The question is at which strain along [100] under uniaxial stress the minimum direct gap of Si3Ge (Fmm2) reaches 0.743 eV, within 0.020 eV. We answer it with r2SCAN calculations in GPAW. We can only run the calculation at a fixed set of settings, namely -1, 0, +1 and +2 %.

Our first setting is 0 %, and it gives 0.552 eV. That's under the target, and a single run doesn't show the direction. So we try +2 %, and that gives 0.235 eV. A straight line through the last two results hits the target at roughly -1.2 %. The nearest setting to that is -1 %, which gives 0.732 eV. This result is within the tolerance, which ends the search.

For reference, here is every run in the order it was made.

| strain (%) | minimum direct gap (eV) |
|---|---|
| 0 | 0.552 |
| 2 | 0.235 |
| -1 | 0.732 |